Value of biaxial strain in the (001) plane giving a required volume per atom for HfSi (Pnma)

At which biaxial strain in the (001) plane does the volume per atom of HfSi (Pnma) reach 16.72 Å³, within 0.04 Å³? Calculations with PBE in GPAW 26.7.0 answer this. No settings other than -3, -2, -1 and 0 % are available for runs.

The search starts at −3 %, with a result of 16.49 Å³.

So far the result is too low, and because stretching a crystal usually gives it more volume, the search moves to −2 %: 16.74 Å³.

This is within the tolerance. The search is complete after two runs.